We look for the biaxial strain in the (0001) plane that gives GeSb2Te4 (R-3m) a mean nearest-neighbour distance of 3.060 Å, within 0.002 Å. Each run is a PET-OMat-S calculation in UPET. Runs were possible at a fixed set of settings only. These were -2.4, -1.2, 0, +1.2 and +2.4 %.

We start at 0 %. The result is 3.036 Å.

It is known that stretching a crystal usually moves its atoms apart. With the value too low, the search turns to +1.2 %. The result there is 3.047 Å.

A linear estimate from the last two results points to about +2.6 %. We run the closest setting, +2.4 %, and get 3.060 Å.

That is within the tolerance, and the search ends.